# Picking a crystal by its electron affinity from single layers

I look among 11 single layers for one with an electron affinity of 2.33 eV, within 0.10 eV. Each candidate is calculated separately with PBE+D3 in SIESTA 5.4.2. For each candidate, the band gap is known from earlier work, and I collect the values in the following table.

| candidate | band gap (eV) |
|---|---|
| AlN | 3.1 |
| MgBr2 | 5.1 |
| MgCdBr4 | 3.6 |
| MgCdI4 | 2.4 |
| In2S3 | 1.1 |
| BiBr3 | 3.0 |
| LaBiS2O | 0.9 |
| AlB3N4 | 4.4 |
| InBiBr6 | 2.7 |
| Sb2S3 | 0.8 |
| MgCdCl4 | 4.3 |

For single layers, a larger band gap has mostly gone with a smaller electron affinity in earlier results, and this guides my choice.

I start with InBiBr6. The calculation gives 4.42 eV. The result is above the target. I therefore choose MgBr2, with a larger band gap of 5.1 eV, and get 2.08 eV. The last two results, joined by a straight line, point to a band gap of about 4.8 eV. I pick AlB3N4, the nearest remaining candidate with 4.4 eV, which gives 1.34 eV. The rule of thumb fails for AlB3N4, whose result moved away from the target. Clearly band gap does not decide everything. I continue. I need a higher value, so I go to a crystal with a smaller band gap. For AlN, with 3.1 eV, I get 2.30 eV. With this result I have found the crystal I was looking for.